### Identifying a crystal with a target density of states near the Fermi level among crystals of space group P4/nmm that contain phosphorus

Which of 8 crystals of space group P4/nmm that contain phosphorus has a density of states near the Fermi level of 0.48 states/eV per atom, within 0.01 states/eV per atom? We calculated the density of states near the Fermi level with r2SCAN in GPAW 26.7.0, one candidate at a time. The following table gives the known mean atomic mass of each candidate.

| candidate | mean atomic mass (u) |
|---|---|
| MgAuP | 84.1 |
| SrSnP | 79.1 |
| ZrNiP2 | 53.0 |
| SrAlP | 48.5 |
| LiFeP | 31.3 |
| ZrCuSiP | 53.5 |
| CrWPO | 70.7 |
| CaFePF | 36.5 |

Earlier results establish a tendency within crystals of space group P4/nmm that contain phosphorus: those with a higher mean atomic mass mostly have a lower density of states near the Fermi level. The candidates were chosen with this in mind.

The calculation for SrAlP, taken first, gives 0.19 states/eV per atom. As the result falls short of the target, we turned to a crystal with a lower mean atomic mass, namely LiFeP (31.3 u), which yields 0.48 states/eV per atom. The search concludes with LiFeP, whose value of 0.48 states/eV per atom meets the target after two runs.